This section searches 9 crystals that contain gallium for a crystal with a density of 3.6 g/cm³, to within 0.2 g/cm³. Each candidate in turn is calculated in GPAW with PBEsol. The table below lists the mean atomic mass of each candidate, which is already known.

```json
[
  {"candidate": "KGaHg2 (F-43m)", "mean atomic mass (u)": 127.50},
  {"candidate": "MnGaFe (P6_3/mmc)", "mean atomic mass (u)": 60.17},
  {"candidate": "GaAuTeSe (I2_12_12_1)", "mean atomic mass (u)": 118.32},
  {"candidate": "VGaGeC (R3m)", "mean atomic mass (u)": 51.33},
  {"candidate": "Be4GaRe (F-43m)", "mean atomic mass (u)": 48.66},
  {"candidate": "Cs4NaLiGa2Cl12 (R3m)", "mean atomic mass (u)": 56.32},
  {"candidate": "LiGaO2 (P3m1)", "mean atomic mass (u)": 27.17},
  {"candidate": "Al4Ga (C2/m)", "mean atomic mass (u)": 35.53},
  {"candidate": "AlGaIn2Bi2As2 (Pmm2)", "mean atomic mass (u)": 111.77}
]
```

Earlier results for crystals that contain gallium show that those with a higher mean atomic mass mostly have a higher density. This trend guides the choice of candidates.

The first candidate is KGaHg2, whose density comes out at 8.6 g/cm³.

With the last value too high, Al4Ga is taken next, as its mean atomic mass (35.53 u) is lower. The calculation yields 3.6 g/cm³.

Since this falls within the tolerance, the search is complete and this crystal is the answer.